Candidates: 11 crystals that contain boron. Target effective hole mass: 0.201 mₑ, within 0.040 mₑ. Method: LAK in VASP 6.6.1, one candidate at a time. These calculations start from structures relaxed with r2SCAN.

Known values of the band gap, from earlier calculations, are as follows:

| candidate | structure | band gap (eV) |
|---|---|---|
| ScGaBN3 | P-3m1 | 1.03 |
| AlGa2BSb4 | Cm | 0.32 |
| Al2InBN4 | Cm | 2.85 |
| ScB4N5 | R3m | 1.71 |
| AlGaB2N4 | R3m | 3.68 |
| Ga2InBN4 | P3m1 | 1.53 |
| In4BP5 | Cm | 0.84 |
| Y2Al3B3N8 | Pm | 1.99 |
| AlGa2BAs4 | Cm | 1.05 |
| BSi2As | I-42d | 0.61 |
| Al2B3P2N3 | Cm | 1.38 |

For crystals that contain boron, band gap and effective hole mass tend to rise together. Earlier results show a larger band gap mostly paired with a larger effective hole mass. This steers the choice.

1. AlGa2BSb4 is calculated first. It gives 0.121 mₑ.
2. The result falls short of the target. So the search moves to a larger band gap, picking In4BP5 (0.84 eV). The result is 0.218 mₑ.

This is the crystal sought. The search ends after two runs.